Search over strain along [100] under uniaxial stress for a target volume per atom in Al2Ga3P5 (Cm)

The task was to find the strain along [100] under uniaxial stress at which the volume per atom of Al2Ga3P5 (Cm) reached 19.75 Å³, within 0.02 Å³. This was determined with LDA calculations in VASP. Runs were restricted to -3, -2, -1 and 0 %.

A first calculation at 0 % returned 19.85 Å³.

The last result was too high. The next setting, −2 %, was chosen on the side indicated by the fact that stretching a crystal usually gives it more volume. It gave 19.63 Å³.

The last two runs, joined by a straight line, indicated about −0.9 %. At −1 %, the closest available, the result was 19.74 Å³.

This satisfied the target value, 19.75 Å³, within the tolerance. The search was stopped after three runs.